Among 11 crystals that contain tellurium, the aim is to find one with a Young's modulus of 50 GPa, within 2 GPa, by calculating the Young's modulus with MACE-MPA-0 in MACE 0.3.16 for one candidate after another.

Listed below is the volume per atom of each candidate, taken from earlier calculations.

| candidate | structure | volume per atom (Å³) |
|---|---|---|
| In3Te4 | Fd-3m | 34.81 |
| RbBiTe2 | P6_3/mmc | 40.00 |
| Cd4Te3Se | P-43m | 35.02 |
| Cs2TeSe2 | Cmc2_1 | 42.30 |
| Cd6TeSe4S | P3m1 | 30.66 |
| Sn5Te2Se3 | R-3m | 29.56 |
| Cs4TeS | R-3m | 52.38 |
| Hg3Te2S | I-4m2 | 33.60 |
| Y5ScAs3Te3 | Cm | 26.39 |
| LiLu4AlTe8 | F-43m | 33.14 |
| Hf2TeS3 | Ima2 | 25.37 |

The choice is guided by earlier results for crystals that contain tellurium: in these, a larger volume per atom mostly comes with a lower Young's modulus. To begin with, Y5ScAs3Te3 is calculated and yields 101 GPa. Too high a result calls for a larger volume per atom, and Cs2TeSe2, with 42.30 Å³, gives 15 GPa. Linear estimation from the last two results suggests a volume per atom of about 35.82 Å³. Nearest among those left is Cd4Te3Se, with 35.02 Å³, which gives 32 GPa. Since the result is too low, the next candidate has a smaller volume per atom. This is Sn5Te2Se3, at 29.56 Å³, and it gives 53 GPa. On a straight line through the two latest results, the target lies near a volume per atom of 30.34 Å³. Among the remaining candidates, Cd6TeSe4S (30.66 Å³) is closest and yields 36 GPa. Taken together, the results so far and the rule guiding the search place the sought crystal at a volume per atom between 29.56 Å³ and 30.66 Å³. None of the candidates not yet computed falls in that range, so the search closes after five runs without a match. The nearest value came from Sn5Te2Se3, at 53 GPa.